# Finding a target band gap among crystals that contain tellurium

I want to find which of 11 crystals that contain tellurium has a band gap of 0.61 eV, within 0.03 eV. I calculate the band gap for one candidate at a time with PBE+D3(BJ) in CP2K 2026.2. From earlier calculations I already have the formation energy of each candidate:

\begin{tabular}{lr}
\hline
candidate & formation energy (eV/atom) \\
\hline
Zn4TeS3 (Cm) & -0.7437 \\
HgCdTe2 (P-6m2) & -0.0766 \\
As4TeSe4O (Cm) & -0.1760 \\
ZnHgTeS (P-4m2) & -0.4035 \\
Zn3CdTeSe2S (Cmm2) & -0.6071 \\
Mg3TeSe2 (P-3m1) & -1.0792 \\
InSb3Te5Se (Pm) & -0.1855 \\
Zn6Cd2Te2SeS5 (Cmm2) & -0.6764 \\
BiSb3Te2Se4 (Pm) & -0.2055 \\
AgAuTe (Fddd) & 0.0789 \\
Cd3Te2Se (P3m1) & -0.4048 \\
\hline
\end{tabular}

Earlier results for crystals that contain tellurium show that those with a higher formation energy mostly have a smaller band gap. I use this to choose the next candidate. Starting with BiSb3Te2Se4, I get a band gap of 0.20 eV. Too low. I moved to Zn6Cd2Te2SeS5, whose formation energy is lower (-0.6764 eV/atom), and got 0.90 eV. Linear estimate: formation energy about -0.4813 eV/atom. Nearest remaining: Cd3Te2Se, -0.4048 eV/atom. Result: 0.28 eV. By a straight line through the last two points, the target lies at a formation energy of about -0.5494 eV/atom. Of the candidates left, Zn3CdTeSe2S is closest with -0.6071 eV/atom. It gives 0.87 eV. The search turns up nothing further. What I have so far, together with the rule behind the search, places the wanted formation energy between -0.6071 eV/atom and -0.4048 eV/atom. I have no untried candidate in that range. My closest result remains 0.87 eV, for Zn3CdTeSe2S.